### Finding the biaxial strain in the (100) plane at which ZrHf3S8 (C2/m) reaches a target density

We want the biaxial strain in the (100) plane at which ZrHf3S8 (C2/m) has a density of 5.66 g/cm³. A tolerance of 0.02 g/cm³ is allowed. The runs use PET-OMat-S+D3(BJ) in UPET. The available settings are -1.5, 0, +1.5 and +3 %. No other values can be run.

The search begins at +1.5 %, where the value is 5.54 g/cm³. So far the value is too low. Physics helps here: stretching a crystal usually lowers its density. The next run therefore uses 0 % and gives 5.66 g/cm³. The tolerance is met, and no further run is needed.